Target: a defect formation energy of 4.72 eV ± 0.10 eV, among 9 carbon interstitials. Each defect formation energy is calculated individually with MACE-MPA-0 in MACE.

The table lists the maximum shift of a host atom of each candidate, taken from earlier calculations.

\begin{tabular}{lrrr}
\hline
candidate & crystal structure & defect & max. shift of a host atom (Å) \\
\hline
NbAl6W & C2/m & C interstitial, cell of 25 atoms & 0.155 \\
Ag & fcc & C interstitial, cell of 28 atoms & 0.104 \\
SiC & wurtzite & C interstitial, cell of 37 atoms & 0.567 \\
ThZn4 & I4/mmm & C interstitial, −1.5\% biaxial strain in the (001) plane, cell of 26 atoms & 0.209 \\
TaAl10Cu & R-3 & C interstitial, cell of 37 atoms & 0.124 \\
HfTa3C4 & R-3m & C interstitial, +3\% biaxial strain in the (111) plane, cell of 33 atoms & 0.351 \\
Si7SnC8 & Pm & C interstitial, cell of 33 atoms & 0.588 \\
TaSiC2 & P3m1 & C interstitial, cell of 37 atoms & 0.309 \\
WN & WC type & C interstitial, cell of 37 atoms & 0.654 \\
\hline
\end{tabular}

Previous results for carbon interstitials show maximum shift of a host atom and defect formation energy rising together in most cases, with a larger maximum shift of a host atom usually paired with a higher defect formation energy. This guides the selection.

Starting with the C interstitial in TaSiC2, we obtain a defect formation energy of 1.71 eV. The value falls short. The C interstitial in Si7SnC8, with a larger maximum shift of a host atom of 0.588 Å, is tried next and gives 3.43 eV. The result is below the target. We move to a larger maximum shift of a host atom and try the C interstitial in WN (0.654 Å), which gives 4.70 eV. With this result, the sought crystal is found and the search is complete.